The aim is to find, among 11 crystals that contain tin, one with a maximum zone-centre phonon frequency without LO shift of 273 cm⁻¹ within 20 cm⁻¹. Candidates are calculated one by one using PET-OMAD-S in UPET 0.3.1.

For all candidates, the mean atomic mass is available in advance:

```
candidate             mean atomic mass (u)
Y2Al3SiSn (Cm)                          58
GeSnS4 (I-4)                            53
Cd4Si2GeSnN8 (P1)                       51
ZnCdSnTe3 (P3m1)                       113
GeSn2Pb (P3m1)                         129
Si3Ge2SnC2 (P3m1)                       47
Mg2Sn (antifluorite)                    56
Cu3AuSn4 (P-6m2)                       108
MgInSn2 (Heusler)                       94
Cd2SnS3 (I4/mmm)                        73
Sn9C (Cm)                              108
```

In earlier results for crystals that contain tin, crystals whose mean atomic mass is higher mostly have a maximum zone-centre phonon frequency without LO shift that is lower. This trend steers the search. The search starts with Y2Al3SiSn. Its maximum zone-centre phonon frequency without LO shift comes out at 325 cm⁻¹. As the value exceeds the target, a crystal with a higher mean atomic mass is chosen next. This is Cd2SnS3, at 73 u, and the result is 259 cm⁻¹. The value is close enough to 273 cm⁻¹, so this is the crystal required.